Which biaxial strain in the (11-20) plane gives Sc2FeBiO6 (R3) a density of 5.79 g/cm³, to within 0.01 g/cm³? Runs with PET-OMat-S in UPET settle the question. For this task, you pick your runs from 0, +1.5, +3 and +4.5 % and from nothing else.

The search begins at +1.5 %, which gives 5.88 g/cm³. The current value is too high. From physics we know that stretching a crystal usually lowers its density, so +4.5 % is the sensible next choice. It yields 5.69 g/cm³. A straight line through the two latest points meets the target at roughly +2.9 %. At +3 %, the nearest setting, the result is 5.78 g/cm³. With this result the search is complete.